The task is to find which of 12 crystals of space group C2/m reaches a density of 5.8 g/cm³ ±0.2 g/cm³. Candidates are run one by one with r2SCAN in the unnamed plane-wave code.

The mean atomic mass is already known for each candidate:

```json
[
  {"candidate": "MgSiO3", "mean atomic mass (u)": 20},
  {"candidate": "Ti3CN2", "mean atomic mass (u)": 31},
  {"candidate": "Cd4Pt3", "mean atomic mass (u)": 148},
  {"candidate": "Sr4RhSbO8", "mean atomic mass (u)": 50},
  {"candidate": "Mg2V2O7", "mean atomic mass (u)": 24},
  {"candidate": "HfSn3O8", "mean atomic mass (u)": 55},
  {"candidate": "BaBiO3", "mean atomic mass (u)": 79},
  {"candidate": "GaInTe3", "mean atomic mass (u)": 113},
  {"candidate": "Pd5Si3Ge2", "mean atomic mass (u)": 76},
  {"candidate": "LaCO", "mean atomic mass (u)": 56},
  {"candidate": "Ge4Sn", "mean atomic mass (u)": 82},
  {"candidate": "Al4Cu3", "mean atomic mass (u)": 43}
]
```

For crystals of space group C2/m, previous calculations show mean atomic mass and density mostly rising together: a higher mean atomic mass, a higher density. The choice follows from that. First candidate Al4Cu3, result 5.2 g/cm³. As the value fell short of the target, Sr4RhSbO8, whose mean atomic mass is higher at 50 u, was calculated next and gave 5.9 g/cm³. So this one matches 5.8 g/cm³, and the search ends here.